We want the volume per atom of CdAg (CsCl type) to come to 18.848 Å³, within 0.020 Å³, and ask which strain along [111] under uniaxial stress achieves this. The answer comes from r2SCAN calculations in VASP. We can carry out runs at -2.4, -1.2, 0, +1.2 and +2.4 % and at no other settings.

The first run, at 0 %, gives 18.758 Å³.
So far the value is too low. Physics gives a clear hint here: stretching a crystal usually gives it more volume. Following that hint, we move to +2.4 % and obtain 18.924 Å³.
A linear estimate from the last two runs puts the target near +1.3 %. The nearest setting we can use is +1.2 %, and it gives 18.842 Å³.
The search is finished, since this value is close enough to 18.848 Å³. It took three runs.